The question addressed here is at which biaxial strain in the (001) plane the in-plane stress of BaSrZr2O6 (Cmcm) equals 5.07 GPa to within 0.50 GPa. Calculations with r2SCAN in VASP 6.6.1 are used to answer it. The available runs are restricted to the settings -1.6, -0.8, +0.8 and +1.6 %.

The initial run is made at +0.8 % and gives 2.56 GPa. As the current value is too low and more stretching needs more tensile stress, the search moves to +1.6 %. The result there is 5.06 GPa. This lies within the tolerance, and the search is complete after two runs.